Task: find the pressure at which the volume per atom of LaMgScO4 (I4mm) reaches 12.03 Å³, within 0.04 Å³. Calculations with PBE in CP2K 2026.2 answer this. Only the following settings are available for runs: 0, 2, 4 and 8 GPa.

Starting at 0 GPa gives 12.73 Å³. The value is too high. Since pressure lowers the volume per atom, the next run uses 2 GPa, which gives 12.53 Å³. A linear estimate from the last two runs puts the target at about 7.0 GPa. The run at 8 GPa, the closest setting, gives 12.02 Å³. The result lies within the tolerance, and no further runs are needed.